Sought: the biaxial strain in the (100) plane that brings the volume per atom of In2CuTe4 (I-4) to 31.226 Å³, within 0.040 Å³. Each run uses PBEsol in GPAW. Only the settings -1, 0, +1 and +2 % are available for calculation, and no values in between can be run.

The first run, at −1 %, gives 30.496 Å³. It is known that stretching a crystal usually gives it more volume. Because the current value is too low, the next run used 0 % and obtained 30.738 Å³. Drawing a straight line through the last two results puts the target near +2.0 %. The run at +2 %, the nearest setting, gives 31.212 Å³. That result is within the tolerance, and the search stops after three runs.